### Target volume per atom within crystals of two elements: candidate search

Among 8 crystals of two elements, one with a volume per atom of 24.50 Å³ within 0.70 Å³ is searched for. Each candidate is calculated in turn with revPBE using VASP. The mean atomic mass, already known for each candidate, is listed below.

```
candidate           mean atomic mass (u)
CaO (rock salt)                       28
LiBr (rock salt)                      43
HfO2 (Pnma)                           70
NiSi (Pmmn)                           43
YSb (rock salt)                      105
BP (zinc blende)                      21
SnSe (rock salt)                      99
GdIn3 (Cu3Au type)                   125
```

The choice is guided by a trend seen in earlier results for crystals of two elements: the mean atomic mass and the volume per atom mostly rise together.

The first candidate is YSb, with a volume per atom of 30.48 Å³.

Too high. A lower mean atomic mass is chosen next, that of SnSe (99 u), which yields 28.46 Å³.

The result is too high. HfO2, whose mean atomic mass is lower at 70 u, follows and gives 10.20 Å³.

The search is recorded as unsuccessful after three runs. The mean atomic mass of the wanted crystal should lie between 70 u and 99 u, as inferred from the results and the rule that guided the search. Among the untried candidates, none has a mean atomic mass in that range. Of the computed crystals, SnSe came closest, at 28.46 Å³.